Our task is to find, among 13 films that contain phosphorus, a crystal with a minimum direct gap of 0.83 eV, within 0.06 eV. Each candidate is calculated in turn with PBEsol, using VASP.

The following table summarises the mean nearest-neighbour distance for all candidates, as obtained in earlier calculations.

| candidate | crystal structure | film | mean nearest-neighbour distance (Å) |
|---|---|---|---|
| Al4AsP3(11-20) | R3m | 7.8 Å | 2.349 |
| Ga2AsP(11-20) | P3m1 | 3.9 Å | 2.315 |
| AlP(110) | zinc blende | 3.9 Å | 2.293 |
| AlB3As2P2(010) | Cm | 3.4 Å | 1.956 |
| Ga2In2As3P(010) | Cm | 10.3 Å | 2.454 |
| Al4InSb4P(100) | I-4 | 9.6 Å | 2.586 |
| GaIn3As2P2(010) | Cm | 6.2 Å | 2.472 |
| Al3GaSb3P(010) | Cm | 10.6 Å | 2.502 |
| Zn2PI(11-20) | P3m1 | 4.0 Å | 2.340 |
| AlInP2(11-20) | P3m1 | 4.0 Å | 2.351 |
| Ga2In3P5(100) | C2 | 18.0 Å | 2.419 |
| Al4PN3(11-20) | P3m1 | 4.9 Å | 1.897 |
| YInP2(110) | – | 8 Å, Y at the surface | 2.613 |

Our choice is guided by earlier results for films that contain phosphorus, in which a larger mean nearest-neighbour distance mostly went along with a smaller minimum direct gap. The first candidate is YInP2(110), and the calculation gives a minimum direct gap of 0.68 eV. To raise the result, a candidate with a smaller mean nearest-neighbour distance is selected: Al4InSb4P(100) (2.586 Å), giving 0.75 eV. Since the value is too low, the search turns to a smaller mean nearest-neighbour distance, choosing Al3GaSb3P(010) (2.502 Å). It gives 0.82 eV. With this result inside the tolerance, we have found the crystal we were looking for.